The target is a density of 6.35 g/cm³, with a tolerance of 0.10 g/cm³, among 12 crystals that contain aluminium. Each candidate is calculated in turn with PET-OMAD-S+D3(BJ) in UPET 0.3.1.

The mean atomic mass is already known for every candidate and is listed below.

```
candidate   structure  mean atomic mass (u)
Al2B2AsP3        Amm2                    30
YScAlN3          P3m1                    34
AlIn2SbAs2       Imm2                    88
Sc2AlIn2N5        R3m                    42
AlP          wurtzite                    29
GaAl3N4          P3m1                    26
Y2Al3In3N8       R-3m                    45
AlGa2InAs4      P-4m2                    73
Al6SbAs3P2       P31m                    48
Al6SbAsP4          Cm                    40
Al4GaAs5           Cm                    55
Mg3Al2N4         C2/c                    20
```

The choice of candidates follows a pattern seen in earlier results for crystals that contain aluminium: a higher mean atomic mass mostly comes with a higher density.

For Y2Al3In3N8, the first candidate, the result is 6.68 g/cm³.

Too high. The search turns to Al6SbAsP4, whose mean atomic mass of 40 u is lower, and finds 3.11 g/cm³.

With the result too low, Sc2AlIn2N5 follows, having a higher mean atomic mass of 42 u. It gives 6.35 g/cm³.

With this result, the search has found its crystal.